The density of crystals of three elements: locating a target value

The task is to find, among 11 crystals of three elements, a crystal whose density is 3.084 g/cm³. A deviation of 0.400 g/cm³ is allowed. The calculations use PBEsol in the unnamed code, one crystal after another.

Each candidate comes with a known mean atomic mass, shown in the table.

```
candidate     structure  mean atomic mass (u)
K4Br3Cl           Pm-3m                    54
Ta3NbP4              C2                    95
YNiBi      half-Heusler                   119
ZnSiO3             Pbcm                    28
CuSnO3              R32                    46
TiAlCu     half-Heusler                    46
NbGaCl6             R-3                    47
TaWMo2             P2/m                   139
Si3CO8               P1                    19
NbCo6Ge6         P6/mmm                    68
Hf3C2N            P-3m1                    96
```

Among crystals of three elements, a higher mean atomic mass mostly goes with a higher density. This is known from earlier results, and it guides our choice.

Start with CuSnO3. Its density is 6.800 g/cm³. This is too high. So we pick a crystal with a lower mean atomic mass: Si3CO8, with 19 u. It gives 2.199 g/cm³. The last two results define a straight line. On it, the target falls at a mean atomic mass of about 24 u. ZnSiO3 comes closest, with 28 u, and gives 3.355 g/cm³. The search ends here, since this crystal is the one we looked for.